Calculations with LDA in GPAW 26.7.0 determine the thickness of a film with (100) faces at which the minimum direct gap of KAlF4 (I-4m2) comes to 5.82 eV, within 0.02 eV. Before these calculations, each structure was relaxed with PBE. Settings other than 7.3, 11, 14.6 and 18.3 Å are not available.

At 11 Å, the first result is 5.91 eV. Too high, with no direction known from one run. A second run at 7.3 Å gives 6.20 eV.

The last step went the wrong way, so the next run is at 18.3 Å, on the other side. It gives 5.81 eV. The target 5.82 eV is met within the tolerance, which ends the search after three runs.